## Finding a crystal with a chosen minimum direct gap among crystals of space group P31m

Among 11 crystals of space group P31m, I want one whose minimum direct gap is 2.92 eV, within 0.10 eV. I run PBE in the unnamed code, one candidate after another. Known mean nearest-neighbour distances of the candidates, from earlier calculations:

| candidate | mean nearest-neighbour distance (Å) |
|---|---|
| MgZn3Cd2O6 | 2.019 |
| Al6As3P2N | 2.215 |
| Zn3Cd3TeSe3S2 | 2.491 |
| Al6As5P | 2.442 |
| Cd6Te2SeS3 | 2.629 |
| Al5GaAs6 | 2.478 |
| Al5GaP6 | 2.382 |
| Al5GaN6 | 1.907 |
| Ga5InAs3P3 | 2.437 |
| Al5GaSb6 | 2.690 |
| Al5InN6 | 1.920 |

My choice follows earlier results for crystals of space group P31m, in which the minimum direct gap is mostly smaller where the mean nearest-neighbour distance is larger.

I start with Al6As5P. Its minimum direct gap comes out at 1.78 eV.

That is below the target. Next is Al6As3P2N, with a smaller mean nearest-neighbour distance of 2.215 Å. Result: 0.72 eV.

The result for Al6As3P2N moved away from the target, against the rule of thumb. So the mean nearest-neighbour distance is not all that counts. I continue. Falling short of the target, I turned to a crystal with a smaller mean nearest-neighbour distance, Al5GaN6 at 1.907 Å. It gives 3.61 eV.

Linear estimate: the target lies near a mean nearest-neighbour distance of 1.981 Å. The closest remaining candidate is MgZn3Cd2O6 (2.019 Å), which gives 0.69 eV.

The last two results, joined by a straight line, point to a mean nearest-neighbour distance of about 1.933 Å. I pick Al5InN6, at 1.920 Å, and get 2.93 eV.

This crystal fits, which ends the search.